# The biaxial strain in the (11-20) plane required for a given mean nearest-neighbour distance of GaInAsN (R3m)

This entry determines the biaxial strain in the (11-20) plane at which GaInAsN (R3m) attains a mean nearest-neighbour distance of 2.1978 Å, within a tolerance of 0.0020 Å. The calculations use PBEsol and were run in Quantum ESPRESSO. The available settings are restricted to -2, -1, 0, +1 and +2 %, and no intermediate values can be computed.

Starting at 0 %, one obtains 2.2353 Å. The value obtained so far is too high. Since stretching a crystal usually moves its atoms apart, the next run is made at -1 %, which gives 2.2160 Å. A linear estimate from the last two results places the target near -1.9 %. The run is therefore made at -2 %, the closest setting available, and yields 2.1980 Å. This value lies within the tolerance, so no further runs are needed.

All runs discussed in this entry are summarised in the table below, in chronological order.

```
strain (%)  mean nearest-neighbour distance (Å)
0                                        2.2353
-1                                       2.2160
-2                                       2.1980
```